Target: a mean nearest-neighbour distance of 2.5188 Å for Li2Se (antifluorite), within 0.0070 Å. The share of Se replaced by S is varied in PBE runs with VASP. Runs are possible only at 0, 25, 50, 75 and 100 %.

The first run, at 100 %, gives 2.4735 Å. The opening run took the outermost setting and fell short of the target. This leaves a single direction open. Moving to 50 % gives 2.5199 Å. The result is within tolerance, which ends the search after two runs.